Among 15 crystals of four elements, a crystal with a longitudinal speed of sound of 2.87 km/s within 0.10 km/s is sought. The longitudinal speed of sound is obtained for one candidate after another from SevenNet-0+D3(BJ) calculations in SevenNet.

For each candidate, the volume per atom is already known from previous calculations and is listed below.

| candidate | volume per atom (Å³) |
|---|---|
| SrLi3AlTe4 (P-43m) | 30.269 |
| YScInN3 (Cmcm) | 12.931 |
| AlGa3B2P6 (Pm) | 16.836 |
| NaHf2BiO6 (P4/mmm) | 13.614 |
| KNa4AgSb2 (R-3m) | 27.479 |
| Li3PSeS3 (Cm) | 19.259 |
| Ga2InBiO6 (P-3m1) | 12.622 |
| SiGe3N4O2 (P1) | 13.325 |
| MgCd2HgTe4 (Pm) | 34.452 |
| MgCdSn2O6 (R3) | 12.315 |
| K3NaSe2O8 (P-3m1) | 16.162 |
| BaSrCa2F8 (P2/m) | 15.970 |
| LaZnSbO (P4/nmm) | 20.827 |
| AlGaSbN3 (Cc) | 12.923 |
| NaMgHI2 (P2/m) | 24.417 |

Among crystals of four elements, a larger volume per atom has in earlier results mostly gone with a lower longitudinal speed of sound. The choice of candidates is guided accordingly. A first calculation, for BaSrCa2F8, gives 5.19 km/s. With the result too high, a candidate with a larger volume per atom is selected, namely KNa4AgSb2 at 27.479 Å³. It yields 2.84 km/s. The crystal sought has thus been found after two runs.